At which pressure does LaLuO3 (R-3c) reach a band gap of 6.438 eV, within 0.007 eV? Runs with HSE06@PBE in GPAW answer this. All structures were relaxed with PBEsol before these calculations. Runs are possible only at 0, 4, 8, 12 and 16 GPa.

Starting at 8 GPa: 6.384 eV. Below target. One run does not show which way to go, so 12 GPa is tried next: 6.422 eV. Still short of the target. Further on, at 16 GPa: 6.440 eV. This result is close enough to 6.438 eV, and the search ends. An interpolation puts exactly 6.438 eV at roughly 15.56 GPa.

The table below lists every run from this entry in order of execution.

| pressure (GPa) | band gap (eV) |
|---|---|
| 8 | 6.384 |
| 12 | 6.422 |
| 16 | 6.440 |